A target band gap among crystals of four elements

The task was to identify, among 12 crystals of four elements, a crystal with a band gap of 2.0 eV ± 0.1 eV. I calculated candidates one by one using TPSS in VASP. All structures used here had first been relaxed with LDA.

For every candidate, the mean atomic mass was known beforehand. It is listed below.

```
candidate   structure  mean atomic mass (u)
BaSrTi2O6       Fm-3m                    42
Cd4SnTe2S3       I4mm                    92
Sr2LaNbO6        Amm2                    50
La2GaInO6         R-3                    56
ZrNbSiGe         Pmm2                    71
BaCdSbF        P4/nmm                    98
Ga2InAs2P        P3m1                    73
InGaZnO4          R3m                    45
Sr2ZnWO6       P2_1/c                    52
BaCdAsF        P4/nmm                    86
Ba2TaRuO6       Fm-3m                    65
Y6GaPbB2       P4/mmm                    83
```

Earlier results for crystals of four elements link the two properties: a higher mean atomic mass mostly means a smaller band gap. I pick the candidate accordingly.

I began with InGaZnO4, whose band gap I calculated as 1.4 eV. The result is below the target. Next came BaSrTi2O6, with a lower mean atomic mass of 42 u, which gave 2.0 eV. This crystal is the one I was looking for.